For Mn2ZnCdSe4 (Pm), we look for the biaxial strain in the (100) plane that gives a density of 4.84 g/cm³, to within 0.02 g/cm³. Each run is a PBE calculation in GPAW 26.7.0. We can carry out runs at -1.5, 0, +1.5 and +3 % and at no other settings.

At 0 %, the starting point, the result is 4.89 g/cm³. So far the value is too high. Physics gives a clear hint here: stretching a crystal usually lowers its density. Following that hint, we move to +3 % and obtain 4.72 g/cm³. A straight line through the last two runs reaches the target at about +0.9 %. The nearest setting available is +1.5 %, which gives 4.81 g/cm³. No available setting meets the tolerance. The neighbours 0 % and +1.5 % bracket 4.84 g/cm³, yet both miss it by too much. The best we can offer is +1.5 %, which gives 4.81 g/cm³. Interpolating linearly between them puts the target at roughly +0.9 %.